## Minimum direct gap screening across crystals that contain tantalum

This section searches 9 crystals that contain tantalum for one with a minimum direct gap of 0.9 eV to within 0.1 eV, calculating the minimum direct gap of each candidate in turn with PBE in GPAW 26.7.0. For each candidate, the formation energy from earlier calculations is as follows.

| candidate | structure | formation energy (eV/atom) |
|---|---|---|
| TaNbS5 | Cm | −0.70 |
| Mg2TaAlO6 | P4/mmm | −2.45 |
| Cs2TaNbO6 | Pmm2 | −2.52 |
| Ba2LaTaO6 | C2/m | −3.07 |
| Ba2TaAsS6 | R-3 | −1.17 |
| TaAlFe2 | Heusler | −0.45 |
| MgHfTa2O8 | C2 | −2.93 |
| TaNbSe5 | Pmn2_1 | −0.48 |
| Sr2TaInO6 | C2/m | −2.66 |

Among crystals that contain tantalum, a higher formation energy mostly goes with a smaller minimum direct gap, according to earlier results. The choice of the next candidate follows this trend. Starting with Ba2LaTaO6 gives 3.7 eV. Above target, so the next choice is TaNbS5, with a higher formation energy of −0.70 eV/atom. It yields 0.8 eV. This meets the target within the tolerance, and the search among the crystals ends here.